**W2Te3Se (P3m1): strain along [11-20] under uniaxial stress needed for a given density**

Looking for the strain along [11-20] under uniaxial stress that gives W2Te3Se (P3m1) a density of 9.659 g/cm³ (within 0.010 g/cm³). Using rev-vdW-DF2 in VASP. Settings are limited to -2.4, -1.2, 0, +1.2 and +2.4 %. Other values cannot be run.

First calculation at 0 % gives 9.500 g/cm³. So far the value is too low. We know that stretching a crystal usually lowers its density. That points to −2.4 %, which gives 9.655 g/cm³. Close enough to 9.659 g/cm³. Search done after two runs.